At which share of O replaced by S does the Debye temperature of Ge2SnO6 (C2) reach 241.1 K, within 1.0 K? Calculations with MACE-MPA-0+D3(BJ) in MACE 0.3.16 answer this. We are restricted to runs at 33.3, 66.7, 83.3 and 100 %.

A first run is made at 83.3 %, and it gives 236.8 K. Too low so far. To learn which way the value moves, we make a second run at 66.7 %, which gives 240.5 K. This meets the target: at 66.7 % we obtain 240.5 K, after two runs in total.